## A target minimum direct gap among crystals of space group C2

The search here runs through 10 crystals of space group C2, looking for a minimum direct gap of 2.4 eV within 0.1 eV. Each candidate is calculated in turn with PBE, using VASP. As a starting point, here is the mean nearest-neighbour distance of each candidate from earlier calculations.

```
candidate	mean nearest-neighbour distance (Å)
Li6TaNbO16	1.6971
Ga3In2P5	2.4250
YScSi2O7	1.7406
Si2SnS6	2.1790
Cu6TeSCl2	2.3211
Al3BiAs2O12	1.7481
HfSnTe2Se2	2.6185
Te5Se	2.7764
LuInSi2O7	1.7434
Al6Sb2AsP3	2.4627
```

Earlier results for crystals of space group C2 show that those with a larger mean nearest-neighbour distance mostly have a smaller minimum direct gap, which helps guide the choice. A calculation for Al3BiAs2O12 opens the search and yields 1.8 eV. To bring the value up, a crystal with a smaller mean nearest-neighbour distance is chosen: Li6TaNbO16, at 1.6971 Å. It gives 2.3 eV. That matches the target of 2.4 eV, so this crystal is the one sought.